### Adjusting pressure to reach a chosen density in AlGa2N3 (P3m1)

Goal: a density of 5.39 g/cm³ (within 0.02 g/cm³) for AlGa2N3 (P3m1), to be reached by adjusting the pressure. All runs used PET-OMat-S in UPET. The runs were limited to 0, 3, 6 and 12 GPa. No other settings were possible.

The series began at 0 GPa, with a result of 5.07 g/cm³. The value so far was too low. Since pressure raises the density, the next run used 6 GPa, on the side this pointed to, and gave 5.24 g/cm³. The last two results, joined by a straight line, put the target near 11.3 GPa. The next run was at 12 GPa, the closest available, and gave 5.39 g/cm³. The run at 12 GPa gave 5.39 g/cm³, which met the target of 5.39 g/cm³. This took three runs.